**Shear strain between [110] and [001] required for a given phonon-limited electron mobility at 300 K in BP (zinc blende)**

The shear strain between [110] and [001] giving a phonon-limited electron mobility at 300 K of 1344.64 cm²/(V s) ± 20.00 cm²/(V s) for BP (zinc blende) is sought. Runs are made with PBEsol in Quantum ESPRESSO. For the mobility, the bands were fitted to HSE06 in VASP, and the electron–phonon couplings come from a GGA in Quantum ESPRESSO. The available settings are limited to 0, +1.12, +2.25 and +3.38 %.

The first run is made at +2.25 %. Result: 928.21 cm²/(V s). Result too low. A second setting, +1.12 %, is tested to fix the direction. It gives 1270.50 cm²/(V s). Right direction, too short a step. A run further on, at 0 %, gives 1393.25 cm²/(V s). The target of 1344.64 cm²/(V s) is bracketed by the results for 0 % and +1.12 %, and these settings are neighbours, but both results are outside the tolerance. The search therefore ends without a setting. The closest result is 1393.25 cm²/(V s), obtained with 0 %. A straight line between the two results gives about +0.4 %.